This section looks for the thickness of a film with (0001) faces at which the band gap of GeO2 (P3_121) is 3.02 eV, within 0.05 eV. All runs use PBE in GPAW 26.7.0. Structures used here come from an earlier relaxation with LDA. Calculations can be carried out only at the following settings: 5.6, 7.5, 9.4 and 11.2 Å.

The first run, at 5.6 Å, gives 2.28 eV. With the first run at the end of the available range and its result too low, all remaining candidates lie on one side. 9.4 Å is tried next and gives 3.17 eV. The results at 5.6 Å and 9.4 Å lie on either side of the target. A run at 7.5 Å, between them, gives 3.04 eV. This is within the tolerance of the target, and the search ends.

Listed in the following table are all runs, in the order they were made.

\begin{tabular}{lr}
\hline
thickness (Å) & band gap (eV) \\
\hline
5.6 & 2.28 \\
9.4 & 3.17 \\
7.5 & 3.04 \\
\hline
\end{tabular}